The biaxial strain in the (0001) plane at which ZnO (wurtzite) attains a given phonon-limited electron mobility at 300 K normal to the strained plane

Which biaxial strain in the (0001) plane brings the phonon-limited electron mobility at 300 K normal to the strained plane of ZnO (wurtzite) to 259.17 cm²/(V s), within 1.00 cm²/(V s), was established by successive PBEsol calculations with Quantum ESPRESSO 7.5. For the mobility, the bands were fitted to HSE06 in VASP, and the electron–phonon couplings come from a GGA in Quantum ESPRESSO. Only the settings -1, -0.5, 0, +0.5 and +1 % can be examined, as the runs are restricted to these values.

Starting at -1 %, the calculation gives 266.07 cm²/(V s).

With the first run placed at one end of the range of settings and its result too high, the remaining candidates all lay on one side, and the following run, at 0 %, gave 259.69 cm²/(V s).

That result falls within the tolerance, which brought the search to an end.